Screening crystals that contain lutetium by their band gap

The task is to find, among 12 crystals that contain lutetium, one with a band gap of 3.36 eV (within 0.10 eV). Candidates are calculated one by one using r2SCAN in the unnamed plane-wave code.

We have the volume per atom for all candidates from earlier calculations. They are listed here.

<table>
<tr><th>candidate</th><th>structure</th><th>volume per atom (Å³)</th></tr>
<tr><td>Lu3N2</td><td>R-3m</td><td>16.537</td></tr>
<tr><td>LaLuO3</td><td>P-6m2</td><td>19.982</td></tr>
<tr><td>LuBiO4</td><td>C2/c</td><td>12.718</td></tr>
<tr><td>Lu3Sc5S</td><td>P-62m</td><td>24.074</td></tr>
<tr><td>LuCuSeS</td><td>I4_1md</td><td>20.395</td></tr>
<tr><td>LuAl2BiO6</td><td>P4/mmm</td><td>10.189</td></tr>
<tr><td>LuNbSi2O8</td><td>I-4m2</td><td>10.842</td></tr>
<tr><td>Lu3AlO6</td><td>R-3</td><td>12.353</td></tr>
<tr><td>LuTa3O9</td><td>Pnma</td><td>11.457</td></tr>
<tr><td>Lu3PbS4</td><td>Pm-3m</td><td>21.108</td></tr>
<tr><td>LuAuSn</td><td>P6_3mc</td><td>22.682</td></tr>
<tr><td>Lu5Sn3</td><td>P6_3/mcm</td><td>26.143</td></tr>
</table>

The choice is guided by earlier results for crystals that contain lutetium. There, crystals with a larger volume per atom mostly had a smaller band gap.

First up is Lu3N2, with a band gap of 0.00 eV. That is too low, so next is a crystal with a smaller volume per atom. This is LuAl2BiO6, at 10.189 Å³, and it gives 3.43 eV. Found it after two runs. The search ends.